Among 15 crystals that contain aluminium, one with a minimum direct gap of 2.33 eV, within 0.10 eV, was sought. The minimum direct gap was calculated for one candidate at a time with Quantum ESPRESSO at the BLYP level. The geometries used were obtained from a preceding relaxation with PBE. For all candidates, the mean atomic mass was known beforehand. The values are given below.

| candidate | mean atomic mass (u) |
|---|---|
| YAlN2 (I4_1/amd) | 36.0 |
| Al3SbAs2 (Imm2) | 58.8 |
| ScAl2InO6 (R3) | 31.0 |
| ScAlGaInO6 (R3) | 35.2 |
| Y2AlBN4 (Cm) | 34.0 |
| YAlO3 (R-3c) | 32.8 |
| AlGa2BN4 (Cm) | 29.2 |
| La2AlGaO6 (R-3) | 47.1 |
| Al2InN3 (P3m1) | 35.1 |
| InAlN2 (Pmc2_1) | 42.5 |
| AlInP2 (R3m) | 50.9 |
| AlInO3 (R3c) | 38.0 |
| LuAlGaN3 (Imm2) | 52.3 |
| GaAlP2 (R3m) | 39.7 |
| AlGaO3 (R3c) | 28.9 |

The selection is guided by earlier results for crystals that contain aluminium, in which a higher mean atomic mass mostly went with a smaller minimum direct gap.

1. For GaAlP2, calculated first, the result was 1.70 eV.
2. A result below the target was obtained, so Al2InN3 was selected, having a lower mean atomic mass of 35.1 u. The calculation gave 1.20 eV.
3. The result for Al2InN3 moved away from the target, contrary to the rule of thumb. The mean atomic mass is therefore not the only factor, and the search was continued. Since the last result was too low, a candidate with a lower mean atomic mass was taken. For AlGa2BN4 (29.2 u), 2.80 eV was obtained.
4. A linear estimate from the last two results indicated a mean atomic mass of about 30.9 u. The nearest remaining candidate, ScAl2InO6 (31.0 u), yielded 3.53 eV.
5. For ScAl2InO6, the deviation from the target increased, in contradiction to the rule of thumb. Factors other than the mean atomic mass must contribute, and further candidates were considered. A result above the target was obtained, so Y2AlBN4 was selected, having a higher mean atomic mass of 34.0 u. The calculation gave 2.33 eV.

This crystal meets the tolerance and is recorded as the result of the search, which required five runs.